# Search for a chosen effective electron mass among crystals that contain tin

The search looks among 8 crystals that contain tin for one with an effective electron mass of 0.31 mₑ, within 0.01 mₑ. Each candidate is calculated in turn with PBE in GPAW 26.7.0. The following table shows the minimum direct gap for each candidate, taken from earlier calculations.

```
candidate,structure,minimum direct gap (eV)
Ge5SnN8,F-43m,1.4
Si2GeSnO8,Cmmm,2.2
HfSnS4,Imma,0.3
Mg2SnO4,Imma,2.6
RbKSn2I6,P4/mmm,0.4
Ge3Sn3N8,Pm,0.5
SrSn2PbO6,Fm-3m,1.2
HfSnO4,P2/c,3.3
```

Among crystals that contain tin, a larger minimum direct gap mostly goes with a larger effective electron mass, according to earlier results. The search made use of this. The search starts with HfSnO4. The result is 0.43 mₑ. The result is too high. The next crystal, Si2GeSnO8, has a smaller minimum direct gap of 2.2 eV. It yields 0.28 mₑ. By a linear estimate, the target lies at a minimum direct gap of about 2.4 eV. The nearest candidate left is Mg2SnO4 (2.6 eV). It gives 0.31 mₑ. The value for Mg2SnO4 is 0.31 mₑ, which meets the target of 0.31 mₑ. Three runs were needed.